Using CP2K with optB88-vdW, we search for the pressure at which the volume per atom of Hf2Ti2C3N (R3m) equals 10.90 Å³ to within 0.02 Å³. Only the following settings can be computed: 0, 3, 6 and 12 GPa.

We start with 0 GPa and obtain 11.14 Å³. We know that pressure lowers the volume per atom. With the current value too high, this points to 6 GPa as the next setting, and the run there gives 10.89 Å³.

This value is close enough to the target, so the search is finished. To hit 10.90 Å³ exactly, interpolation between the runs suggests a setting of about 5.76 GPa.